# Target elastic constant C12 of MgZnO2 (P4/mmm) via control of biaxial strain in the (001) plane

Objective: find the biaxial strain in the (001) plane at which the elastic constant C12 of MgZnO2 (P4/mmm) reaches 64.9 GPa within 3.0 GPa. Each run is a PBEsol calculation in Quantum ESPRESSO 7.5. Runs are available only at the following settings: -1.2, 0, +1.2 and +2.4 %.

Starting at 0 %, the result is 85.6 GPa.

The value is too high, and the direction of change is not yet known. A second run at +1.2 % gives 66.9 GPa.

The result agrees with the target of 64.9 GPa within the tolerance. The search is complete after two runs.